# Longitudinal speed of sound of BAs (zinc blende) as a function of biaxial strain in the (111) plane

The aim is to find the biaxial strain in the (111) plane at which BAs (zinc blende) has a longitudinal speed of sound of 7.615 km/s, within 0.020 km/s. Method: PBEsol in Quantum ESPRESSO 7.5. The available settings are -1.6, -0.8, 0, +0.8 and +1.6 %, and no others can be run.

The search starts at 0 %, with a result of 7.713 km/s. The result is too high, and a single run cannot tell which way to move. At −1.6 % it is 7.889 km/s. A straight line through the last two runs reaches the target at about +0.89 %. The nearest available setting is +0.8 %, which gives 7.624 km/s. This meets the target of 7.615 km/s: +0.8 % gives 7.624 km/s.